This search asks at which share of As replaced by P VCrAs2 (Pmc2_1) reaches a lattice parameter a of 3.2318 Å, within 0.0020 Å. The unnamed code with PBEsol supplies the values. The available runs use 0, 6.25, 12.5 and 25 %, and nothing lies in between.

We start at 25 % and obtain 3.1993 Å. The search starts at the end of the available range, but the value there is too low. As a result, every remaining candidate lies on one side, and 12.5 % comes next. It yields 3.2310 Å. This meets the target of 3.2318 Å within the tolerance, after two runs in total.